Adjusting the strain along [0001] under uniaxial stress to reach a target band gap in Cu6Hg3As4S12 (R3)

Here we search for the strain along [0001] under uniaxial stress that gives Cu6Hg3As4S12 (R3) a band gap of 0.326 eV, to within 0.009 eV. The calculations are done with PBEsol, using VASP. Only the following settings are open to us for calculations: -1.5, 0, +1.5 and +3 %. Any answer must come from one of these.

We begin at +1.5 %. This first run gives 0.342 eV. We are too high so far. A single run does not show which way to go, so a second run at 0 % is needed. It gives 0.375 eV. The last step went the wrong way, so the next run is at +3 %, on the other side. It gives 0.298 eV. Between +1.5 % and +3 % there is no further setting to try, and the target of 0.326 eV falls between their results. Since neither lies within the tolerance, no setting matches. Of the two, +1.5 % comes closest, giving 0.342 eV. Joining the two results by a straight line, we would reach the target at about +2.0 %.